### Screening crystals of space group R-3 for a target minimum direct gap

Which of 12 crystals of space group R-3 has a minimum direct gap of 3.5 eV, within 0.2 eV? The candidates were calculated one at a time with HSE06 in VASP 6.6.1 to answer this. Before these calculations, all structures were relaxed with r2SCAN.

The mean atomic mass, already known for each candidate, is listed in the following table.

```
candidate  mean atomic mass (u)
CrGeO3                    34.52
MgSnSe3                   75.99
La2TiPbO6                 62.89
Li2TaNbO6                 38.37
KAlC2O6                   18.61
CdSnO3                    55.82
Ba2TaBiO6                 76.06
ZrMnO3                    38.83
Li3SbS3                   34.11
CaZnC2O6                  22.55
RbAlC2O6                  23.25
HfZnO3                    58.37
```

Earlier results for crystals of space group R-3 show that those with a higher mean atomic mass mostly have a smaller minimum direct gap, and this guided the choice of candidates.

For CaZnC2O6, the first candidate, the calculated minimum direct gap is 7.1 eV.

The value is too high, which points to a crystal with a higher mean atomic mass, and HfZnO3, whose mean atomic mass is 58.37 u, yields 6.0 eV.

Being too high, the result leads to Ba2TaBiO6, a candidate with a higher mean atomic mass of 76.06 u. Its calculation gives 3.6 eV.

This crystal meets the target within the tolerance and ends the search.